For MnFe2Ni3 (P2/m), I searched for the biaxial strain in the (001) plane that gives a maximum atomic spin moment of 2.205 μB, within 0.005 μB. The runs used LDA in FLEUR. The structures were not relaxed with the method used here. That step was done with PBEsol. Any run would have to use one of -2.25, -1.5, -0.75 and 0 %.

The first run, at 0 %, gives 2.275 μB. My first run sat at the very end of the available settings. Its value came out too high. So the search can only move in one direction. I ran -0.75 % next. The result is 2.243 μB.

A straight line through the last two runs reaches the target at about -1.64 %. The nearest available setting is -1.5 %, which gives 2.207 μB. This one is within the tolerance. The search is finished.

The table below lists every run in the order it was done.

| strain (%) | max. spin moment of an atom (μB) |
|---|---|
| 0 | 2.275 |
| -0.75 | 2.243 |
| -1.5 | 2.207 |